Among 10 crystals of space group C2, I looked for one with an effective electron mass of 0.50 mₑ, within 0.04 mₑ, calculating one at a time with LDA in CP2K. Relaxation of the structures was done earlier, with PBEsol. The table below collects the band gap of the candidates from earlier calculations.

| candidate | band gap (eV) |
|---|---|
| SiGe3O8 | 3.7 |
| YSc2B3N6 | 2.0 |
| YSc2In3N6 | 1.6 |
| Al2Ga4SbAs4P | 0.5 |
| Sc2Al2GaInN6 | 1.9 |
| YSc2Ga3N6 | 1.3 |
| Cd2Si2Sb3P | 0.4 |
| YSc2Al3N6 | 0.7 |
| Sc2GaInB2N6 | 1.6 |
| SiC3O8 | 6.5 |

To choose, I relied on what earlier results show for crystals of space group C2: where the band gap is larger, the effective electron mass is mostly larger too. The first candidate was Al2Ga4SbAs4P, and its effective electron mass came out as 0.05 mₑ. To bring the value up, I chose YSc2B3N6, with a larger band gap of 2.0 eV, and it gave 0.84 mₑ. Drawing a straight line through the last two points suggests a band gap of roughly 1.4 eV. The closest remaining candidate is YSc2Ga3N6, at 1.3 eV, which gave 0.46 mₑ. Since this is within the tolerance, this crystal is the answer, found after three runs.